## Identifying, among crystals of three elements, a crystal with a given mean nearest-neighbour distance

Among 8 crystals of three elements, a crystal with a mean nearest-neighbour distance of 2.714 Å, within 0.020 Å, was sought by calculating the mean nearest-neighbour distance of one candidate after another with r2SCAN+D4 in VASP 6.6.1.

The candidates are listed below together with their known mean atomic masses.

| candidate | structure | mean atomic mass (u) |
|---|---|---|
| Zn4Te3Se | P3m1 | 90.41 |
| Sb2Te2Se | R-3m | 115.54 |
| AgInTe2 | P-4m2 | 119.47 |
| MgCd2Te3 | P3m1 | 105.32 |
| ZnCdO2 | P4/mmm | 52.45 |
| Ga4Sb3P | P-43m | 84.39 |
| BiSCl | Pnma | 92.16 |
| BiSb3Te6 | Pm | 133.99 |

In earlier results for crystals of three elements, the mean atomic mass and the mean nearest-neighbour distance mostly rise together, and this relation guided which candidate came next.

Starting with MgCd2Te3, the calculation gives a mean nearest-neighbour distance of 2.807 Å. The value being too high, the search turns to BiSCl, which has a lower mean atomic mass (92.16 u). Its calculated value is 2.710 Å. Its result meets the target of 2.714 Å within the tolerance, which identifies it as the crystal sought.